**A survey of crystals of three elements in search of a wanted minimum direct gap**

We want to find, among 11 crystals of three elements, one whose minimum direct gap is 0.98 eV to within 0.20 eV. Each candidate is calculated in turn with HSE06@PBE in GPAW. These calculations start from structures previously relaxed with PBE+D3(BJ). We already know the mean atomic mass of every candidate, as the table below shows.

| candidate | mean atomic mass (u) |
|---|---|
| HgPbSe2 (R3m) | 141.4 |
| SnP2S6 (R3) | 41.4 |
| HfSnSe4 (P-3m1) | 102.2 |
| Sb2TeSe2 (R-3m) | 105.8 |
| Hf2SeS3 (Cm) | 88.7 |
| SnSb2O6 (R3) | 50.9 |
| Al2SeS (P-3m1) | 41.2 |
| Mo3Se2S4 (Cm) | 63.8 |
| As4Se3S3 (Cm) | 63.3 |
| ZnCdCl4 (P2/m) | 53.3 |
| BeBrCl (Ima2) | 41.5 |

For crystals of three elements, a higher mean atomic mass mostly goes with a smaller minimum direct gap, as earlier results show. We use this to choose among the candidates.

A first calculation for BeBrCl yields a minimum direct gap of 7.05 eV. This is too high, so we turn to a crystal with a higher mean atomic mass: HgPbSe2, with 141.4 u. It gives 1.11 eV. That settles the search: this crystal is the one that was looked for.